### Matching a target band gap in Al2SbAs (R3m) through the strain along [11-20] under uniaxial stress

Here the goal is a band gap of 0.301 eV for Al2SbAs (R3m), within 0.010 eV, and the setting to vary is strain along [11-20] under uniaxial stress. All runs use PBE in VASP. As for the grid, it covers 0, +1, +2 and +3 % and nothing in between, since no other settings could be run.

I began at 0 % and got 0.361 eV. With the first run at the end of the range already too high, the search could only move one way. Running +2 % gave 0.231 eV. Drawing a straight line through the last two points puts the target near +0.9 %. At +1 %, the closest setting available, the result is 0.296 eV. That matches 0.301 eV within tolerance, so the search is done.

All runs in one place, in the order they were done:

| strain (%) | band gap (eV) |
|---|---|
| 0 | 0.361 |
| 2 | 0.231 |
| 1 | 0.296 |